Question: at which biaxial strain in the (001) plane does the density of FeNi (P4mm) reach 8.533 g/cm³, within 0.007 g/cm³? Calculations with PET-OMat-S in UPET are used to find out. Runs can be done only at -1.5, -1, -0.5 and 0 %.

First run at -1 %: 8.577 g/cm³. Stretching a crystal usually lowers its density. With the value too high, that points to 0 % as the next setting. Result: 8.488 g/cm³. Straight-line estimate: -0.51 %. The run at -0.5 %, nearest to it, yields 8.531 g/cm³. That is within the tolerance of the target, so the search stops here.

For reference, here is the full list of runs so far, oldest first.

| strain (%) | density (g/cm³) |
|---|---|
| -1 | 8.577 |
| 0 | 8.488 |
| -0.5 | 8.531 |